For 9 crystals of three elements, the effective hole mass is not yet known. The crystal that reaches 1.4 mₑ, within 0.1 mₑ, is located by calculating the candidates successively with PBEsol+D3(BJ) in GPAW 26.7.0. All structures used here were first relaxed with PBE+D3(BJ).

For each of the candidates, the band gap is already known from previous calculations and is shown below.

```
candidate	band gap (eV)
MgCdCl4 (C2/m)	3.747
CdHg3I8 (P-42m)	1.164
Ga4Se3S (Pm)	0.854
ZnSiN2 (R3m)	0.704
CaB2I8 (P-3m1)	1.260
MgHgI4 (P2_1/m)	1.585
Sn4Se3S5 (P3m1)	0.504
Sn2SeS3 (Cm)	0.883
Bi2Te2S (R3m)	0.523
```

The choice follows a trend seen in earlier results for crystals of three elements, in which a larger band gap mostly goes with a larger effective hole mass.

Ga4Se3S is calculated first and gives 0.2 mₑ. Being too low, this result points to a crystal with a larger band gap. The choice falls on MgHgI4 (1.585 eV), which yields 0.7 mₑ. Since the value is too low, MgCdCl4 is calculated next, its band gap (3.747 eV) being larger. The result is 1.4 mₑ. The search thus ends with this crystal, whose value matches the target of 1.4 mₑ within the tolerance.